The density across crystals that contain cobalt and the crystal closest to a target

We search 8 crystals that contain cobalt for a density of 6.9 g/cm³, within 0.1 g/cm³, calculating one candidate after another with PBEsol in GPAW 26.7.0.

For all candidates the mean atomic mass is known in advance:

| candidate | structure | mean atomic mass (u) |
|---|---|---|
| ScCrFeCoO6 | R3 | 31 |
| MnFeCo3Pd3 | P2/m | 76 |
| Nb4CoP | P4/mcc | 77 |
| CoGe2 | I4/mcm | 68 |
| ZnCo2As | Heusler | 65 |
| ZnCoO2 | R-3m | 39 |
| CoSi | P4/mmm | 44 |
| MnCoPdPt | P4mm | 104 |

We can use what is known for crystals that contain cobalt. In earlier results, those with a higher mean atomic mass mostly had a higher density, so that is how we pick.

We start with ZnCo2As: 9.2 g/cm³. Since that is too high, we choose CoSi, with a lower mean atomic mass of 44 u, and obtain 6.9 g/cm³. That matches the target 6.9 g/cm³ within the tolerance, so this is the crystal we wanted.